Our goal is a crystal with a band gap of 3.48 eV, within 0.20 eV, among 14 crystals that contain hafnium. With HSE06 in VASP, we calculate one candidate at a time until we find one. All calculations start from structures that were relaxed with r2SCAN in a previous step.

The following table shows the known mean atomic mass of all candidates.

| candidate | structure | mean atomic mass (u) |
|---|---|---|
| NaHfTiBiO6 | F-43m | 55.43 |
| Zr2HfVO8 | Amm2 | 44.99 |
| HfWO4 | P2_13 | 71.05 |
| HfWN2 | P-6 | 97.59 |
| ZrHfGe2O8 | P422 | 45.25 |
| HfPdGe | half-Heusler | 119.18 |
| ZrHfTiRuN4 | Pm | 59.33 |
| Sr2ZrHfP4 | P-1 | 71.11 |
| Zr2HfTiO8 | Amm2 | 44.73 |
| Hf3Ti3Si4 | Amm2 | 79.14 |
| HfTi3O8 | Immm | 37.51 |
| HfO2 | Pca2_1 | 70.16 |
| Sr2HfSnO6 | Fm-3m | 56.84 |
| Ba2HfTiO6 | Fm-3m | 59.70 |

Earlier results for crystals that contain hafnium show that those with a higher mean atomic mass mostly have a smaller band gap, and we use this to guide the choice of candidates.

Our first choice is Zr2HfVO8. Its band gap is 2.29 eV. That falls short of the target, so we move to HfTi3O8, which has a lower mean atomic mass of 37.51 u. The calculation gives 3.46 eV. That makes this crystal the one sought, and no further candidates need to be checked.